### Which of the crystals that contain tin has the required band gap

We seek, among 14 crystals that contain tin, a crystal whose band gap is 1.362 eV to within 0.200 eV. Each candidate is calculated in turn using GLLB-SC in GPAW. These calculations start from structures relaxed with PBEsol. Each candidate's mean atomic mass, known in advance, is given below.

\begin{tabular}{lrr}
\hline
candidate & structure & mean atomic mass (u) \\
\hline
SnS2 & I4/m & 61 \\
SrSnO3 & Pnma & 51 \\
Si3Ge2Sn & Imm2 & 58 \\
MgSnPbBr6 & P312 & 92 \\
Mg4SiGe2SnN8 & P1 & 31 \\
GeSn5N8 & Pm & 56 \\
Li8SnO6 & R-3 & 18 \\
SiGe3Sn2N8 & Cm & 43 \\
BaSrTiSnO6 & Pmmm & 49 \\
Na2CdSnSe4 & C2/m & 74 \\
Sn2P2O7 & P2\_1/c & 37 \\
ZrSnO4 & I-4m2 & 46 \\
BaSnC2S2N2Cl2 & Pm & 44 \\
Si10GeSn & Pm & 39 \\
\hline
\end{tabular}

Earlier results for crystals that contain tin show that those with a higher mean atomic mass mostly have a smaller band gap. This guides the choice of the next candidate. The first candidate is Mg4SiGe2SnN8. Its band gap comes out as 4.490 eV. The value exceeds the target, so the choice moves to a higher mean atomic mass. Si3Ge2Sn (58 u) gives 0.592 eV. From the last two results, a linear estimate gives a mean atomic mass of roughly 53 u. Among the candidates left, SrSnO3 is nearest with 51 u. The result is 4.064 eV. A linear estimate based on the last two runs points to a mean atomic mass of about 56 u. GeSn5N8, at 56 u, is the nearest remaining choice and gives 1.408 eV. The result meets the target of 1.362 eV, so this is the crystal that was looked for.